Worked example: tuning the entropy at 298 K of CdF2 (fluorite) through the pressure

Problem: at which pressure does the entropy at 298 K of CdF2 (fluorite) reach 26.96 J/(K·mol of atoms), within 0.20 J/(K·mol of atoms)? We answer this with PBEsol calculations in Quantum ESPRESSO. Calculations are available only at the following settings: 0, 2.5, 5 and 10 GPa.

Starting at 0 GPa, the calculation yields 28.07 J/(K·mol of atoms).

Here the first result is too high, and it came from an extreme setting. That leaves settings on one side only. Taking 2.5 GPa next, we obtain 27.08 J/(K·mol of atoms).

With this result inside the tolerance, the search ends after two runs.